Finding the pressure that gives BaSrTi2O6 (P4/mmm) a chosen mean nearest-neighbour distance

The question now is at which pressure the mean nearest-neighbour distance of BaSrTi2O6 (P4/mmm) reaches 2.152 Å, to within 0.001 Å. I answer it with SevenNet-l3i5 calculations in SevenNet. I can only run the calculation at 0, 1.5, 3 and 6 GPa, so I will restrict the search to these settings.

The first run, at 0 GPa, gives 2.158 Å.

Since the value is too high and pressure usually brings the atoms closer together, I shift to 3 GPa. The result there is 2.145 Å.

From a straight line through the two latest points I estimate about 1.4 GPa. So I run at 1.5 GPa, the nearest setting available, and find 2.151 Å.

That meets the target 2.152 Å within the tolerance, and I stop.